To find which of 12 crystals that contain arsenic has a longitudinal speed of sound of 4.056 km/s, within 0.100 km/s, we run SevenNet-0 calculations in SevenNet 0.13.0 on one candidate at a time.

This table lists the known mean atomic mass of each candidate.

| candidate | structure | mean atomic mass (u) |
|---|---|---|
| ZrHfAsC | P4/mmm | 89.16 |
| Al4BSb3As2 | Cm | 63.39 |
| GaIn3As2P2 | Fmm2 | 78.25 |
| Al3BAs2P2 | Pm | 37.94 |
| AlBAsN | P3m1 | 31.68 |
| AlGaInAs3 | Cm | 72.72 |
| AlGa2As3 | C222_1 | 65.20 |
| Zr10Al3As3 | P-62m | 76.12 |
| PtAs2 | Pa-3 | 114.97 |
| Al3AsP2 | P3m1 | 36.30 |
| Al3SbAs2 | P3m1 | 58.76 |
| EuSnAsN | P3m1 | 89.90 |

Among crystals that contain arsenic, a higher mean atomic mass mostly goes with a lower longitudinal speed of sound, according to earlier results. This helps us choose.

We start with Al3SbAs2. Its longitudinal speed of sound comes out as 4.877 km/s.

This lies above the target. A crystal with a higher mean atomic mass comes next, namely Zr10Al3As3 (76.12 u), and the result is 4.758 km/s.

Too high. We pick a crystal with a higher mean atomic mass, EuSnAsN (89.90 u), and get 3.037 km/s.

Fitting a straight line to the last two points suggests a mean atomic mass of about 81.74 u. The candidate closest to that is GaIn3As2P2 (78.25 u): 4.123 km/s.

So this is the crystal we wanted, found after four runs.